Locating the strain along [110] under uniaxial stress at which Ca3PbO (Pm-3m) attains a given density

A series of PBEsol calculations in VASP 6.6.1 was undertaken to establish the strain along [110] under uniaxial stress at which the density of Ca3PbO (Pm-3m) lies within 0.01 g/cm³ of 5.18 g/cm³. Only the settings -1, 0, +1 and +2 % are open to calculation in the present work.

The initial run was made at 0 % and produced 5.14 g/cm³.

It is established that stretching a crystal usually lowers its density. Given that the value so far is too low, the next setting to examine is −1 %, and its result is 5.18 g/cm³. This value agrees with the target of 5.18 g/cm³ within the tolerance, and the search ends here.